You want to know which of 9 crystals of space group C2/m comes to a bulk modulus of 181.4 GPa, give or take 8.0 GPa. I work through them one at a time with PET-OMAD-S in UPET.

We already have the formation energy for every candidate from earlier calculations. They are:

| candidate | formation energy (eV/atom) |
|---|---|
| Cu2AuSn3 | -0.1138 |
| LaSc6GaN8 | -1.5966 |
| Ge4C | 0.3439 |
| Pb6Te5Se | -0.3947 |
| Pb2SeS | -0.5356 |
| Si5Ge | 0.0051 |
| Zr2Ti3N5 | -1.9180 |
| NbW2Si6 | -0.4847 |
| Hf3TiNb2N6 | -1.6932 |

The choice follows a trend from earlier results for crystals of space group C2/m: a higher formation energy mostly comes with a lower bulk modulus.

Hf3TiNb2N6 goes first, at 257.0 GPa. Since the result lies above the target, I pick Pb2SeS, whose formation energy is higher at -0.5356 eV/atom. It gives 50.1 GPa. The result falls short, so a crystal with a lower formation energy comes next. For LaSc6GaN8 (-1.5966 eV/atom) I get 180.8 GPa. This lies within the tolerance, so the search ends with this crystal after three runs.